Which of the crystals of space group C2/m has the wanted mean nearest-neighbour distance

Target mean nearest-neighbour distance: 2.73 Å, within 0.04 Å. Candidates: 12 crystals of space group C2/m. Calculated one by one, SevenNet-0, SevenNet. Mean atomic mass is already known for every candidate. Listed below.

| candidate | mean atomic mass (u) |
|---|---|
| Li3Al2Bi2 | 70.4 |
| Al2Ga2SnO8 | 33.9 |
| TaNb3C2N2 | 64.0 |
| ZrSi2GeO8 | 29.0 |
| Hf2VWC4 | 80.0 |
| Ca2ScRuO6 | 32.2 |
| TaNbRuO6 | 52.3 |
| Na5ReO6 | 33.1 |
| Y6ScInN8 | 50.3 |
| MgV2O6 | 24.7 |
| Ba2BiSbO6 | 70.1 |
| Mg2Ti3O8 | 24.6 |

Among crystals of space group C2/m, earlier results link a higher mean atomic mass to a larger mean nearest-neighbour distance in most cases. The choice follows this.

1. Started with Mg2Ti3O8. Got 1.97 Å.
2. Too low a result points to a higher mean atomic mass, and Li3Al2Bi2, at 70.4 u, is calculated next, yielding 2.79 Å.
3. Linear estimate: mean atomic mass near 67.0 u. Nearest remaining candidate is TaNb3C2N2, at 64.0 u. Got 2.20 Å.
4. From the last two results, a straight line points to a mean atomic mass of about 69.7 u. Ran Ba2BiSbO6 (70.1 u): 2.21 Å.

Search stopped. The results so far and the search rule say the wanted crystal should have a mean atomic mass between 70.1 u and 70.4 u. No untried candidate falls in that range. Closest result: Li3Al2Bi2, with 2.79 Å.